**Crystals of space group P4/nmm: finding a match for a target net spin moment per atom**

Out of 11 crystals of space group P4/nmm, which one has a net spin moment per atom of 0.504 μB, within 0.060 μB? We calculate net spin moment per atom one candidate at a time with PBEsol in GPAW. The table below collects the volume per atom of the candidates, as found in earlier calculations.

```
candidate  volume per atom (Å³)
CeFePO                    14.35
CeAuSb2                   23.84
AlCo                      12.19
LiFeAs                    14.24
Mn2As                     13.17
Fe2As                     12.41
LaCrAsO                   17.87
CsMnSb                    31.60
YFeAsO                    14.89
MnFe                      10.84
MnZnAs                    16.39
```

Looking at earlier results for crystals of space group P4/nmm, we see that a larger volume per atom usually comes with a smaller net spin moment per atom. That tells us where to look.

We start with MnZnAs, and its net spin moment per atom comes out at 0.000 μB. Since the result is below the target, we pick AlCo with its smaller volume per atom of 12.19 Å³. That gives 0.492 μB. That's within the tolerance of the target, so we have found our crystal.